Which of 9 crystals of space group Pmn2_1 has a density of states near the Fermi level of 0.29 states/eV per atom, within 0.01 states/eV per atom? The density of states near the Fermi level is calculated with r2SCAN+rVV10 in the unnamed plane-wave code, one candidate at a time.

For all candidates, the mean atomic mass is known in advance:

\begin{tabular}{lr}
\hline
candidate & mean atomic mass (u) \\
\hline
CoAuSi2 & 78.02 \\
GaNiPdAs & 77.44 \\
AuSnSb & 145.81 \\
NiPtSiGe & 88.62 \\
PdPtSiGe & 100.55 \\
NiSnSb & 99.72 \\
PtSnSb & 145.18 \\
CuSnSb & 101.34 \\
NiIrSi2 & 76.77 \\
\hline
\end{tabular}

For crystals of space group Pmn2_1, earlier results indicate that the density of states near the Fermi level is mostly higher where the mean atomic mass is higher. The choice of candidates follows this.

The search begins with NiIrSi2. Its density of states near the Fermi level is 0.15 states/eV per atom.

The result falls short of the target. The next candidate therefore has a higher mean atomic mass: PtSnSb (145.18 u), which gives 0.30 states/eV per atom.

This crystal meets the target of 0.29 states/eV per atom within the tolerance, and the search stops.